Which strain along [110] under uniaxial stress gives SnSe2 (I-42d) a volume per atom of 32.489 Å³, within 0.050 Å³, is the question here, and calculations with r2SCAN in the unnamed code settle it. We restrict the runs to -4.5, -3, -1.5 and 0 %, and no intermediate settings are computed.

We begin at -4.5 % and obtain 31.560 Å³.
The value so far is too low. Since stretching a crystal usually gives it more volume, the search moves to -3 %, which gives 31.880 Å³.
A linear estimate places the target at about -0.1 %. Taking the nearest available setting, 0 %, we obtain 32.492 Å³.
With this result inside the tolerance, the search concludes.